Candidates: 12 nitrogen-doped crystals. The substitution energy of each is calculated in turn with PBE+D3(BJ) in VASP until one reaches 3.565 eV within 0.090 eV.

Distance to the site's neighbours for each candidate, from earlier calculations:

| candidate | crystal structure | defect | mean distance to neighbours (Å) |
|---|---|---|---|
| Sb2O5 | Cmcm | N-doped, cell of 42 atoms | 2.0981 |
| TaPtSeS3 | P3m1 | N-doped, cell of 24 atoms | 2.1113 |
| LiO8 | C2/m | N-doped, cell of 36 atoms | 1.1540 |
| Ga4TeSe2S | P3m1 | N-doped, cell of 32 atoms | 1.9642 |
| GeSeS | P3m1 | N-doped, cell of 27 atoms | 1.9630 |
| HgO | Pnma | N-doped, cell of 32 atoms | 2.0699 |
| Mo4Se5S3 | P3m1 | N-doped, cell of 36 atoms | 2.0028 |
| Pt2TeS3 | P3m1 | N-doped, cell of 24 atoms | 2.2050 |
| PtRhO4 | P3m1 | N-doped, cell of 24 atoms | 1.9681 |
| Nb2Se3S | P3m1 | N-doped, cell of 24 atoms | 2.0222 |
| W4Se5S3 | P3m1 | N-doped, cell of 36 atoms | 2.0186 |
| TiSnS4 | P-3m1 | N-doped, −0.8% biaxial strain in the (0001) plane, cell of 24 atoms | 1.9381 |

Among nitrogen-doped crystals, distance to the site's neighbours and substitution energy mostly rise together in earlier results: a larger distance to the site's neighbours goes with a higher substitution energy. The search uses this. The search starts with N-doped PtRhO4, which gives 2.737 eV. To raise the value, a crystal with a larger distance to the site's neighbours is taken: N-doped TaPtSeS3, at 2.1113 Å. Its result is 3.097 eV. The result is below the target, so the next candidate has a larger distance to the site's neighbours: N-doped Pt2TeS3, at 2.2050 Å. It gives 3.614 eV. The target of 3.565 eV is met by this crystal, and the search stops here.